The task is to find, among 12 crystals of space group Pmm2 that contain sulfur, one with a transverse speed of sound within 0.030 km/s of 1.825 km/s. Each candidate requires a separate PBE calculation in VASP.

Known mean atomic mass of the candidates:

```
candidate     mean atomic mass (u)
Zn4Te2SeS                    78.47
ZnCdSeS                      72.21
Zn3CdTe2SeS                  84.35
Cd4TeS3                      84.18
ScCuSO                       39.14
ZnHgSeS                      94.25
ZnCd3Te2SeS                  96.11
Cd4Te2SeS                   101.98
ZnCdHg2SeS3                  94.27
Zn2Cd2Te2SeS                 90.23
CaCdSeS                      65.88
CdHgTeS                     118.16
```

Earlier results for crystals of space group Pmm2 that contain sulfur show that those with a higher mean atomic mass mostly have a lower transverse speed of sound. This guides the choice of the next candidate.

1. Starting with Zn3CdTe2SeS, the calculated transverse speed of sound is 2.048 km/s.
2. The value is above the target, which calls for a higher mean atomic mass. ZnHgSeS, at 94.25 u, gives 1.809 km/s.

This is the crystal sought. The search is complete after two runs.